Our question is this: which biaxial strain in the (10-10) plane brings the strain normal to the plane of Ga5BAs6 (P3m1) to -1.121 %, to within 0.200 %? To find out, we run calculations with PBEsol in GPAW. One practical point before we go on: calculations can be done only at -3, -1.5, +1.5 and +3 %.

For a start, we try -1.5 %, which gives 1.087 %. So far the value is too high. Here some physics helps: a crystal that is stretched in a plane usually gets thinner across it. Following that, we try +3 % and get -1.834 %.

With a straight line through the two latest results, we expect the target near +1.9 %. The nearest setting we have is +1.5 %, and there we get -0.999 %. That is close enough to the target of -1.121 %, so the search stops here after three runs.

To sum up, this table shows each run we made, in the same order as in the text.

```json
[
  {"strain (%)": -1.5, "normal strain (%)": 1.087},
  {"strain (%)": 3, "normal strain (%)": -1.834},
  {"strain (%)": 1.5, "normal strain (%)": -0.999}
]
```